**Matching a wanted longitudinal speed of sound within crystals that contain iron**

Which of 8 crystals that contain iron has a longitudinal speed of sound of 4.94 km/s, within 0.06 km/s? I worked through them one at a time with MACE-MPA-0 calculations in MACE.

Here is the mean nearest-neighbour distance for each candidate, taken from earlier calculations:

| candidate | structure | mean nearest-neighbour distance (Å) |
|---|---|---|
| Nb2FePt3 | R-3m | 2.659 |
| Mn2FePd4Pt | Pmm2 | 2.693 |
| Al2InFe3Co6 | Immm | 2.451 |
| FeCuP2O7 | C2 | 1.624 |
| MnFe2Pd | P-6m2 | 2.522 |
| FeNi6Pt | Fm-3m | 2.554 |
| MnFeNi2 | I-4m2 | 2.514 |
| FeRu | P4/nmm | 2.540 |

Among crystals that contain iron, a larger mean nearest-neighbour distance has mostly gone with a lower longitudinal speed of sound in earlier results. I relied on that when picking candidates.

1. I started with Mn2FePd4Pt, which gives 4.68 km/s.
2. That is too low. The next candidate has a smaller mean nearest-neighbour distance. It is FeNi6Pt, at 2.554 Å, and it gives 5.67 km/s.
3. A linear estimate from the last two results gives a mean nearest-neighbour distance of roughly 2.656 Å, so I went with Nb2FePt3 (2.659 Å), the closest left, and got 4.97 km/s.

So this crystal is the answer, after three runs.